Using PET-OMAD-S in UPET 0.3.1, candidates from 16 crystals of space group C2/m are calculated in turn to find a longitudinal speed of sound of 8.8 km/s, within 0.2 km/s. The candidates, with volume per atom as known from earlier calculations:

```
candidate       volume per atom (Å³)
TiTa2VC4                       10.15
Cd3Pb9Te6Se4S2                 28.74
TiTa2Al9                       15.57
Ge3SnTe4                       26.86
YSc6InN8                       11.74
Ta3Nb4N7                       10.51
ZrTi6N7                         9.66
Hf4CN3                         11.58
Sc4AlInN6                      10.94
Ge3SnS4                        20.20
Zr5CN4                         11.98
NbMoSi4                        13.84
W6Mo                           15.66
GaIn2Cu3O6                     12.68
Hf3CN2                         11.66
Mg3As2                         20.98
```

In crystals of space group C2/m, volume per atom is a useful guide, since earlier results mostly pair a larger volume per atom with a lower longitudinal speed of sound. The search begins with Ge3SnTe4, whose longitudinal speed of sound is 3.6 km/s. That is below the target, so the next candidate should have a smaller volume per atom: ZrTi6N7, whose volume per atom is 9.66 Å³. It gives 8.9 km/s. With 8.9 km/s for ZrTi6N7, the search ends after two runs.